Goal: find the share of C replaced by Si that brings the volume per atom of C (diamond) to 5.7 Å³ within 0.7 Å³, using MS2 calculations in GPAW. Only the following settings can be run: 0, 25, 50, 87.5 and 100 %.

A first calculation at 50 % yields 10.4 Å³. That is too high, and one run does not tell me which direction to go, so I tried 25 % next. It gives 8.0 Å³.

A straight line through the last two runs reaches the target at about 1 %. The nearest available setting is 0 %, which gives 5.6 Å³. That meets the target within tolerance. I ended the search after three runs.